The question is which of 9 crystals of two elements has a phonon-limited resistivity at 300 K of 15 μΩ cm, within 3 μΩ cm. I calculate the phonon-limited resistivity at 300 K for one candidate at a time with PBEsol in the unnamed plane-wave code. Known values of the Drude plasma energy, from earlier calculations, for each candidate:

```
candidate    structure  Drude plasma energy (eV)
TaIr3       Cu3Au type                      5.40
AgO           P4_2/mmc                      3.40
CaLi         CsCl type                      5.39
ScSi2             Cmcm                      5.38
InCu2      cubic Laves                      6.41
RhRu5              R32                      7.21
TiAg             P-3m1                      2.97
Al3Cu           P4/mmm                      9.37
IrRu              R-3m                      9.94
```

Among crystals of two elements, a higher Drude plasma energy has mostly gone with a lower phonon-limited resistivity at 300 K in earlier results. I let this guide my choice.

My first calculation is for CaLi. It gives 7 μΩ cm. Since the result falls short of the target, I choose ScSi2, with a lower Drude plasma energy of 5.38 eV. It yields 15 μΩ cm. This is the crystal sought. The search is complete.